## Search among crystals of space group P1 that contain sulfur for a target band gap

The aim is to identify which of 13 crystals of space group P1 that contain sulfur has a band gap of 1.569 eV within 0.050 eV. Candidates are calculated one after another with PBEsol in the unnamed plane-wave code.

Earlier calculations provide the mean nearest-neighbour distance for each candidate. These values are collected below.

| candidate | mean nearest-neighbour distance (Å) |
|---|---|
| Zr3HfS8 | 2.5116 |
| ZnBe2Cd3S6 | 2.2237 |
| Ge2Se3S | 2.3115 |
| Ge2SeS3 | 2.2538 |
| GaAg2BSe3S | 2.1674 |
| Zn5TeSeS3 | 2.3644 |
| AlInCu2SeS3 | 2.3110 |
| In4Se5S | 2.5533 |
| Zn10Te3SeS6 | 2.3752 |
| InCuTeS | 2.4030 |
| Ge3SnSe2S6 | 2.2680 |
| ScAlCu2SeS3 | 2.2971 |
| ScAlGa4In2S12 | 2.3614 |

For crystals of space group P1 that contain sulfur, it is known from earlier results that a larger mean nearest-neighbour distance is mostly accompanied by a smaller band gap. This trend is used to select the next candidate.

For Zr3HfS8, the first candidate, the calculated band gap is 0.828 eV. The last result falls short of the target. A candidate with a smaller mean nearest-neighbour distance is therefore calculated: Zn5TeSeS3 (2.3644 Å), which yields 1.582 eV. This crystal is therefore accepted as the one looked for, and the search is concluded.